# ZrSi4GeN8 (Pm): minimum direct gap against biaxial strain in the (001) plane

The question is what biaxial strain in the (001) plane brings the minimum direct gap of ZrSi4GeN8 (Pm) to 2.136 eV, give or take 0.020 eV. It is settled by PBE calculations in Quantum ESPRESSO 7.5. No setting other than -3.6, -2.4, -1.2 and 0 % can be run.

The search begins at 0 %, which gives 2.613 eV. Since the first run sat at the edge of the available settings and its value was too high, the remaining settings all lie on one side. Of these, −2.4 % is tried next and gives 2.325 eV.

A straight line through the last two runs reaches the target at about −4.0 %. The nearest available setting, −3.6 %, gives 2.142 eV. That meets the target of 2.136 eV within the tolerance, so no further runs are needed.